Among 13 crystals of two elements, the crystal with a minimum optical phonon frequency of 179 cm⁻¹, within 6 cm⁻¹, was searched for by calculating candidates individually with PBEsol in GPAW. Earlier calculations provide the volume per atom of each candidate. These are collected in the following table.

```
candidate	structure	volume per atom (Å³)
MnFe3	P4/mmm	10.9
Si3Ge	P2/m	20.7
NiPt2	fluorite	15.3
Ni2Ge3	P-3m1	14.4
ZnNi	P4/mmm	11.5
CaSn	Cmcm	29.4
LaIn3	Cu3Au type	25.9
RuS2	Pa-3	14.5
SiC	Amm2	10.9
LaHg2	P6/mmm	25.3
Pt2P	antifluorite	15.5
AuPt3	Cu3Au type	15.6
LaAg2	P6/mmm	23.4
```

The selection relied on a trend seen in earlier results for crystals of two elements, in which a larger volume per atom usually accompanies a lower minimum optical phonon frequency.

We began with Pt2P, for which the minimum optical phonon frequency was calculated to be 125 cm⁻¹.

Since the value was too low, MnFe3 was calculated next, its volume per atom of 10.9 Å³ being smaller. The result was 212 cm⁻¹.

Fitting a straight line to the last two results suggests a volume per atom of roughly 12.6 Å³. ZnNi, at 11.5 Å³, is the closest of the candidates left and gave 225 cm⁻¹.

ZnNi did not follow the expected trend and moved the result away from the target. Since the volume per atom evidently does not account for everything, further candidates were calculated. With the result above the target, the search moved to RuS2, whose volume per atom is larger at 14.5 Å³, and obtained 179 cm⁻¹.

This crystal thus satisfies the target of 179 cm⁻¹ and concludes the search.